The task is to find, among 13 crystals of three elements, a crystal with an elastic constant C11 of 348 GPa. The tolerance is 10 GPa. The calculations use MACE-MPA-0 in MACE 0.3.16, one candidate at a time. Earlier calculations give the mean nearest-neighbour distance of each candidate. The table lists them.

| candidate | structure | mean nearest-neighbour distance (Å) |
|---|---|---|
| VMnC2 | P-6m2 | 2.036 |
| BaTiSe3 | cubic perovskite | 2.740 |
| Cu4SeS3 | P3m1 | 2.280 |
| YPdSn | half-Heusler | 2.900 |
| Nb6GaIn | Pm-3 | 2.664 |
| ZrHf3N4 | Pm-3m | 2.276 |
| NbCoRu2 | P4/mmm | 2.702 |
| Li2LaSn | Heusler | 3.032 |
| In4CuAu | I422 | 2.873 |
| Mn2Ni3Pd3 | P-4m2 | 2.621 |
| ScNiP | half-Heusler | 2.446 |
| Pt3Ir5Si4 | P3m1 | 2.434 |
| Co2Ni2Cu | R-3m | 2.467 |

Within crystals of three elements, crystals with a larger mean nearest-neighbour distance mostly show a lower elastic constant C11. This comes from earlier results. It guides which candidate we try.

First, Li2LaSn is calculated. Its elastic constant C11 is 109 GPa.

The value is too low. We therefore choose a crystal with a smaller mean nearest-neighbour distance. That crystal is Mn2Ni3Pd3, with 2.621 Å. It gives 208 GPa.

A linear estimate from the last two results points to a mean nearest-neighbour distance of about 2.040 Å. The closest remaining candidate is VMnC2, with 2.036 Å. Its result is 407 GPa.

The last two results define a straight line. That line reaches the target at a mean nearest-neighbour distance of about 2.209 Å. Of the candidates left, ZrHf3N4 is nearest (2.276 Å). It yields 505 GPa.

The result for ZrHf3N4 is further from the target than before. This runs against the rule of thumb. Other factors besides the mean nearest-neighbour distance play a part. The search continues. Since the result is too high, the next candidate has a larger mean nearest-neighbour distance. It is Co2Ni2Cu, whose mean nearest-neighbour distance is 2.467 Å. The calculation gives 353 GPa.

The value meets the target of 348 GPa. The search ends with this crystal.